Among 13 crystals of space group P-3m1 that contain tin, a crystal with a Young's modulus of 33 GPa, within 3 GPa, is sought. The candidates are calculated individually with PET-OMat-S in UPET.

For each candidate, the mean nearest-neighbour distance has already been calculated. These values are as follows.

| candidate | mean nearest-neighbour distance (Å) |
|---|---|
| CdAuSn2 | 2.8715 |
| NiAgSn2 | 2.6569 |
| CoCu5Sn6 | 2.6161 |
| Cd2SnS3 | 2.7921 |
| PdPtSn2 | 2.7655 |
| CuAgSn2 | 2.7166 |
| NiPdSn2 | 2.6472 |
| CuPdSn2 | 2.6961 |
| AuPtSn2 | 2.7695 |
| Mg2SnS3 | 2.6859 |
| AuRhSn2 | 2.7356 |
| Ag2Au3Pd4Sn3 | 2.7977 |
| Mn2CdSnO6 | 1.9930 |

In earlier results for crystals of space group P-3m1 that contain tin, the mean nearest-neighbour distance and the Young's modulus mostly move in opposite directions, so that a larger mean nearest-neighbour distance tends to accompany a lower Young's modulus. This informs the choice of candidate. For the first candidate, PdPtSn2, the Young's modulus comes out as 89 GPa. Since the value exceeds the target, the next candidate has a larger mean nearest-neighbour distance. This is CdAuSn2 (2.8715 Å), which yields 29 GPa. The straight line through the two most recent results reaches the target near a mean nearest-neighbour distance of 2.8644 Å. Ag2Au3Pd4Sn3, with 2.7977 Å, is the closest candidate left. Its result is 34 GPa. This crystal therefore meets the requirement, and the search concludes after three runs.